The aim is a band gap of 0.650 eV (within 0.060 eV) among 11 crystals that contain arsenic. LDA calculations in CP2K treat one candidate at a time. Each candidate's mean atomic mass, available beforehand, is tabulated below.

\begin{tabular}{lrr}
\hline
candidate & structure & mean atomic mass (u) \\
\hline
Al3BAs2P2 & Pmm2 & 38 \\
Al4AsP3 & P3m1 & 34 \\
NiAs & NiAs type & 67 \\
Hg6As3P & R-3m & 146 \\
Ga4Sb3As & P-43m & 90 \\
HgAs2O6 & P-31m & 50 \\
Al4As3P & Cc & 45 \\
In2AsP & R3m & 84 \\
AlGa2In3As6 & Cm & 80 \\
Ga3InAsP3 & Cm & 61 \\
Al2Ga4As3P3 & P-4m2 & 54 \\
\hline
\end{tabular}

Within crystals that contain arsenic, previous results link a higher mean atomic mass mostly to a smaller band gap. The next candidate is chosen with this in mind.

We begin with Ga4Sb3As, obtaining 0.000 eV. A lower mean atomic mass is needed, and Al2Ga4As3P3 (54 u) is calculated next, returning 1.184 eV. A straight line through the last two results puts the target at a mean atomic mass of about 70 u. Closest among those left is NiAs (67 u), which gives 0.000 eV. Linear estimation from the latest pair suggests a mean atomic mass near 60 u, so Ga3InAsP3 (61 u) is next, yielding 0.718 eV. Combining the completed calculations with the search criterion places the mean atomic mass of the sought crystal between 61 u and 67 u. None of the untested candidates lies within this window. Among the crystals computed so far, Ga3InAsP3 came closest, with 0.718 eV.